A search was undertaken among 17 films with (001) faces that contain oxygen for an electron affinity of 5.8 eV, within 0.2 eV. Candidates are treated individually, with PBE in CP2K 2026.2. Structural relaxation had been carried out in advance with PBEsol, and the resulting geometries were used as given. The candidates and their band gaps, as known from earlier calculations, are summarised below.

| candidate | crystal structure | film | band gap (eV) |
|---|---|---|---|
| MgTa2O6(001) | P4_2/mnm | 4.6 Å | 1.66 |
| Al2O3(001) | C2/m | 16.4 Å | 2.81 |
| LaScO3(001) | Pnma | 8.5 Å | 3.62 |
| HfO2(001) | rutile | 8.0 Å | 3.32 |
| Ba2SnO4(001) | – | 13 Å, Ba at the surface | 2.39 |
| YNbO4(001) | P2_1 | 10.6 Å | 2.61 |
| ZnSnO3(001) | – | 12 Å, O at the surface | 1.58 |
| SnO2(001) | Pa-3 | 10.2 Å | 0.59 |
| YGaO3(001) | C2/m | 12.0 Å | 1.90 |
| ZrTiO4(001) | C2/m | 14.5 Å | 2.87 |
| Al2SiO5(001) | Cmcm | 13.6 Å | 4.80 |
| TaAlO4(001) | C2/m | 6.2 Å | 4.42 |
| ZnO(001) | rock salt | 8.5 Å | 0.81 |
| SiGeO4(001) | P-42_1m | 5.6 Å | 2.86 |
| ZrSeO(001) | P2_13 | 8.7 Å | 1.46 |
| BaSnPbO4(001) | – | 13 Å, Pb at the surface | 2.31 |
| MgHf2O5(001) | Cmcm | 15.5 Å | 3.81 |

Earlier results for films with (001) faces that contain oxygen show that those with a larger band gap mostly have a smaller electron affinity, and this guides the choice of candidates.

The search started from Al2SiO5(001), for which the calculated electron affinity is 3.1 eV.

Because the result is too low, a candidate with a smaller band gap followed, namely ZrTiO4(001) with 2.87 eV. The calculated value is 4.0 eV.

The result lies below the target. Accordingly, MgTa2O6(001) was selected, whose band gap of 1.66 eV is smaller. Its calculation yielded 5.7 eV.

This crystal is therefore the one sought, and the search is concluded after three runs.